Which of 12 crystals of four elements has a Debye temperature of 285.51 K, within 10.00 K? The Debye temperature is calculated for one candidate at a time, with SevenNet-l3i5 in SevenNet 0.13.0.

The table below lists the mean nearest-neighbour distance of every candidate, taken from earlier calculations.

<table>
<tr><th>candidate</th><th>structure</th><th>mean nearest-neighbour distance (Å)</th></tr>
<tr><td>Zr2HfTiN4</td><td>C2</td><td>2.236</td></tr>
<tr><td>ScTa2AlO8</td><td>P2</td><td>1.943</td></tr>
<tr><td>Eu2Sc2As2C</td><td>P-6m2</td><td>2.617</td></tr>
<tr><td>MgTiInC</td><td>P-6m2</td><td>2.408</td></tr>
<tr><td>SrZnAlSi2</td><td>P3m1</td><td>2.653</td></tr>
<tr><td>Na4SiGeO6</td><td>Cm</td><td>1.895</td></tr>
<tr><td>Hf5SN5O</td><td>Cm</td><td>2.200</td></tr>
<tr><td>Ba2ZrRuO6</td><td>Fm-3m</td><td>2.221</td></tr>
<tr><td>Sc2GaInS6</td><td>Cm</td><td>2.414</td></tr>
<tr><td>In3SbAsP</td><td>Pmm2</td><td>2.666</td></tr>
<tr><td>Ba2SnPbO6</td><td>P4/mmm</td><td>2.282</td></tr>
<tr><td>Pd2PtRuSi4</td><td>Pm</td><td>2.432</td></tr>
</table>

For crystals of four elements, earlier results indicate that a larger mean nearest-neighbour distance mostly goes with a lower Debye temperature, and the choice of candidates is guided by this.

For Ba2ZrRuO6, taken first, the result is 471.80 K. The result exceeds the target. The next candidate therefore has a larger mean nearest-neighbour distance: SrZnAlSi2 (2.653 Å), which gives 287.30 K. Since this is within the tolerance, this crystal is the one that was looked for.